## Target volume per atom for La2SnS2N2 (P-6m2): a scan over pressure

At which pressure does La2SnS2N2 (P-6m2) have a volume per atom of 20.20 Å³, to within 0.04 Å³? We address this with PBE calculations in Quantum ESPRESSO. The set of possible settings was limited to 0, 1, 2 and 3 GPa.

We begin at 1 GPa. The result is 20.67 Å³.

The value obtained so far is too high. Since pressure lowers the volume per atom, the search moves to 3 GPa. This run gives 20.21 Å³. The result falls within the tolerance. In total, the search took two runs.